The target is a lattice parameter a of 6.3340 Å for Co4Si3Ge (R3), within 0.0040 Å, and the setting to find is the pressure. The runs used GFN1-xTB in tblite. Runs are possible only at 0, 2.5, 5 and 7.5 GPa.

I started at 2.5 GPa, which gives 6.3602 Å. The value so far is too high. Since pressure usually shortens the lattice parameters, the next run was 5 GPa, which gave 6.3359 Å. That is close enough to 6.3340 Å, so no further runs are needed.